Using CHGNet 0.3.0 in the chgnet package, I vary the biaxial strain in the (0001) plane until the mean nearest-neighbour distance of ZrVCN (P3m1) is 2.170 Å to within 0.001 Å. For this, I am restricted to runs at 0, +0.5, +1 and +1.5 %.

The first run, at 0 %, gives 2.160 Å.

The current value is too low, and stretching a crystal usually moves its atoms apart. That points me to +1 %, which came out at 2.167 Å.

The linear estimate from the last two runs is about +1.43 %. I used +1.5 %, the closest setting, and got 2.170 Å.

That matches 2.170 Å within tolerance. Done.

For the record, these are all the runs in the order they were made.

```
strain (%)  mean nearest-neighbour distance (Å)
0                                         2.160
1                                         2.167
1.5                                       2.170
```